# Dependence of the lattice parameter a of ThLi2N2 (P-3) on pressure, with a search for a set value

For ThLi2N2 (P-3), the pressure is sought at which the lattice parameter a comes to 6.29 Å, with a tolerance of 0.01 Å. Each run uses PBEsol as implemented in VASP 6.6.1. The available runs are restricted to the settings 0, 3, 6 and 9 GPa.

At 0 GPa, the first run yields 6.37 Å.

The last value was too high. Because pressure usually shortens the lattice parameters, the search continued at 6 GPa, where the value is 6.29 Å. This meets the target within the tolerance, and the search is concluded.